A crystal with a chosen effective electron mass among crystals that contain potassium

The task is to find, among 12 crystals that contain potassium, a crystal whose effective electron mass is 0.442 mₑ within 0.010 mₑ. Calculations with PBE in GPAW treat one candidate after another.

Known from earlier work, the minimum direct gap of each candidate is shown below.

| candidate | minimum direct gap (eV) |
|---|---|
| KCuHgI4 (P222) | 0.98 |
| K4NaCl5 (C2/m) | 5.01 |
| K2Al2SO3 (R-3m) | 2.88 |
| K3SbS4 (Cmc2_1) | 2.15 |
| K2NaYF6 (Fm-3m) | 6.32 |
| RbKMg2F6 (Fm-3m) | 6.95 |
| K2Na3Ag3Se4 (Cm) | 0.98 |
| KGaF4 (I4/mcm) | 4.47 |
| CsKSnCl6 (F-43m) | 2.57 |
| RbKCd2F6 (Fm-3m) | 3.07 |
| K5Br2Cl3 (C2/m) | 4.57 |
| K5NaSe3 (P-62m) | 1.19 |

The choice of candidate follows a pattern seen earlier for crystals that contain potassium. Where the minimum direct gap is larger, the effective electron mass is mostly larger as well.

Starting with K2Na3Ag3Se4, we obtain an effective electron mass of 0.258 mₑ. Since the value falls short of the target, RbKCd2F6 follows, with a larger minimum direct gap of 3.07 eV. It yields 0.443 mₑ. With a value this close to the target of 0.442 mₑ, this crystal is the answer, found after two runs.